Search among crystals that contain carbon for a target electronic permittivity

Which of 11 crystals that contain carbon has an electronic permittivity of 3.17, within 0.20? The electronic permittivity is calculated for one candidate at a time, with PBE in VASP 6.6.1.

Earlier calculations provide the minimum direct gap of every candidate. The values are shown below.

```
candidate,structure,minimum direct gap (eV)
Si2CO6,C222,6.038
Si3CO8,C2,5.773
BC2N,Pmm2,1.876
Li2CO3,C2/m,4.698
GeCO4,F-43m,3.157
SiC,P-6m2,2.754
CO2,R32,6.038
CO2,P6_322,5.726
Na2CO3,C2/m,3.895
LiGaC,P6_3/mmc,1.479
CaBe2CS,P3m1,2.167
```

A trend known from earlier results for crystals that contain carbon was used: a larger minimum direct gap mostly goes with a lower electronic permittivity.

The search begins with LiGaC, which gives 11.24. The last value lies above the target. Moving to a larger minimum direct gap, Si2CO6 (6.038 eV) is calculated, and 2.57 is obtained. A straight line through the last two results puts the target at a minimum direct gap of about 5.722 eV. Of the remaining candidates, CO2 (P6_322) comes closest with 5.726 eV, and it gives 3.08. The target 3.17 is thereby met, so this crystal was taken as the one looked for.